### Finding the biaxial strain in the (001) plane that gives Al2Ga2GeO8 (Cm) a wanted minimum direct gap

Using PBE in CP2K 2026.2, the minimum direct gap of Al2Ga2GeO8 (Cm) is calculated at several values of the biaxial strain in the (001) plane until it comes to 2.658 eV, within 0.010 eV. The available settings are -0.8, 0, +0.8 and +1.6 %. Runs at other values are not possible.

At −0.8 % the result is 2.749 eV. Next run: +0.8 %, which gives 2.559 eV. It was chosen because the first run used a setting at one end of the range and gave too high a value, so all remaining candidates lie on one side.

From the last two results, a straight line meets the target at roughly −0.03 %. The run at 0 %, the closest available, gives 2.657 eV. The result falls within the tolerance. No further runs are needed.